## Which biaxial strain in the (001) plane gives Al2Ga3InN6 (Cm) the volume per atom we want?

Calculations with r2SCAN, run in VASP, are used here to find the biaxial strain in the (001) plane that brings the volume per atom of Al2Ga3InN6 (Cm) to 11.521 Å³ within 0.030 Å³. The search is confined to -1, 0, +1 and +2 %, as these are the only settings at which runs can be made.

The first run, at 0 %, gives 11.701 Å³. It is well established that stretching a crystal usually gives it more volume. Given that the current value is too high, -1 % is the natural next choice, and it yields 11.531 Å³. Close enough: the search is complete.